## Screening crystals of space group Pmm2 for a target mean nearest-neighbour distance

PBEsol calculations in VASP, one candidate at a time, seek a mean nearest-neighbour distance of 2.56 Å (within 0.02 Å) among 12 crystals of space group Pmm2. The table gives the mean atomic mass, already known, for every candidate.

| candidate | mean atomic mass (u) |
|---|---|
| Al2GaBAs4 | 54 |
| In2Ni3Pd3Sb2 | 97 |
| ZnFeCo2Ni4 | 59 |
| HfTiSi2 | 71 |
| Cr2RuMoN4 | 45 |
| K2TaNbO6 | 45 |
| Ta2WMoN4 | 87 |
| ZrTaGe2 | 104 |
| FeCoPt2 | 126 |
| AlGaSbAs | 73 |
| Co4Ni5Cu3 | 60 |
| MnCoNi2 | 58 |

Among crystals of space group Pmm2, those with a higher mean atomic mass have mostly had a larger mean nearest-neighbour distance in earlier results, and the choice of candidates follows this. ZnFeCo2Ni4 comes first and gives 2.45 Å. Too low, hence a higher mean atomic mass. HfTiSi2, at 71 u, gives 2.57 Å. The value falls inside the tolerance, so the search stops with this crystal.